### Required biaxial strain in the (001) plane for a target strain normal to the plane in Si (Ia-3)

This memo tracks a search on Si (Ia-3). The biaxial strain in the (001) plane is varied until the strain normal to the plane is 0.689 % within 0.100 %. All runs use LDA in SIESTA. Runs are possible at -2, -1, +1 and +2 % only.

Run 1 at -2 % gives 1.258 %. Current result: too high. From physics, a crystal that is stretched in a plane usually gets thinner across it. So the search moves to +1 %. Result: -0.503 %.

By a straight line through the last two results, the target lies at about -1.0 %. Closest setting: -1 %. It gives 0.728 %. That meets the target of 0.689 % within the tolerance. No further runs are needed.